The problem is to find which of 10 crystals that contain nitrogen has an effective hole mass of 0.517 mₑ, within 0.050 mₑ. The effective hole mass is calculated with r2SCAN in VASP, for one candidate at a time. We begin from the values of minimum direct gap found in earlier calculations, which are given for each candidate in the table.

```
candidate	minimum direct gap (eV)
TaPbNO2 (P4/mmm)	0.873
YInN2 (I4_1/amd)	1.798
Si3Ge3N8 (Pm)	3.922
Sr6BiSbN2 (Fm-3m)	0.559
Hf3Ge3N8 (C2)	2.224
Si2Ge3SnN8 (Pm)	2.783
AgNO3 (R3m)	2.600
HfGeN2O (I4mm)	1.308
Y2ScGaN4 (R-3m)	1.819
Ga3In2N5 (R3m)	0.514
```

The choice is guided by a tendency seen in earlier results for crystals that contain nitrogen: a larger minimum direct gap mostly goes with a larger effective hole mass.

1. The first candidate is AgNO3. Its effective hole mass comes out as 2.145 mₑ.
2. This is too high, so a crystal with a smaller minimum direct gap is taken next: Ga3In2N5, with a minimum direct gap of 0.514 eV. It gives 0.286 mₑ.
3. Joining the last two results by a straight line, we expect the target at a minimum direct gap of roughly 0.773 eV. Among the candidates left, TaPbNO2 (0.873 eV) is nearest, and its result is 0.339 mₑ.
4. A straight line through the last two results puts the target at a minimum direct gap of about 2.079 eV. Of the remaining candidates, Hf3Ge3N8 comes nearest (2.224 eV), and it gives 0.968 mₑ.
5. A linear estimate from the last two results places the target near a minimum direct gap of 1.255 eV. The closest remaining candidate is HfGeN2O, with 1.308 eV. It yields 0.628 mₑ.

Let us summarize the search. Following its rule and the results gathered, one expects the desired crystal to have a minimum direct gap no lower than 0.873 eV and no higher than 1.308 eV. Inspection of the remaining candidates shows that none has a minimum direct gap in this interval, so the search yields no crystal. For comparison, HfGeN2O gave the closest value, 0.628 mₑ, over the five runs carried out.